At which biaxial strain in the (001) plane does the strain normal to the plane of MnFeCoPd (Amm2) reach −2.6 %, within 0.2 %? I answer this with PBE calculations in VASP. Runs are available at -3, -1.5, +1.5 and +3 % and at no other setting.

I start at −1.5 % and get 1.2 %.

With the value too high, I look at what we know: a crystal that is stretched in a plane usually gets thinner across it. This points me to +3 %, and that run gives −2.5 %. The result lies within the tolerance, so I am done after two runs.